The search covers 14 films with (110) faces. The goal is a work function within 0.05 eV of 4.37 eV, computed with PBEsol in GPAW for one candidate after another.

From earlier calculations, the candidates have the following mean nearest-neighbour distances:

```
candidate,crystal structure,film,mean nearest-neighbour distance (Å)
CuAu2Sn(110),P4mm,7.5 Å,2.6971
Li3Ag(110),Fm-3m,4.5 Å,2.7296
TiAlCoCu(110),Pmm2,8.7 Å,2.4087
TiCu2Au(110),P4/mmm,4.5 Å,2.5452
V4Co5Si6(110),–,"9 Å, V at the surface",2.2917
WMo(110),Cmme,6.4 Å,2.5969
InP(110),rock salt,5.8 Å,2.6782
Fe2CoRh(110),P4/mmm,6.1 Å,2.4369
CrAlCo2(110),Heusler,4.0 Å,2.2836
Cr2Al(110),–,"8 Å, Al at the surface",2.3320
LiInAgPd(110),F-43m,6.8 Å,2.7032
Al4Cu(110),Immm,9.0 Å,2.6808
MgNi(110),CsCl type,12.8 Å,2.5680
MgCuBi(110),half-Heusler,4.5 Å,2.6004
```

The choice follows a trend from earlier results for films with (110) faces: where the mean nearest-neighbour distance is larger, the work function is mostly smaller.

The first calculation, for MgCuBi(110), gives a work function of 3.68 eV. The value is too low. Moving to a smaller mean nearest-neighbour distance, we take TiAlCoCu(110), whose mean nearest-neighbour distance is 2.4087 Å, and obtain 4.49 eV. A straight line through the two latest results reaches the target at a mean nearest-neighbour distance near 2.4371 Å. Fe2CoRh(110) has the closest mean nearest-neighbour distance of the remaining crystals, 2.4369 Å, and yields 4.92 eV. Contrary to what its mean nearest-neighbour distance suggests, the value for Fe2CoRh(110) moved away from the target. Factors other than the mean nearest-neighbour distance matter, and the search goes on. To bring the value down, the next choice has a larger mean nearest-neighbour distance: WMo(110), with 2.5969 Å, giving 4.35 eV. This is the crystal the search was looking for. It took four runs.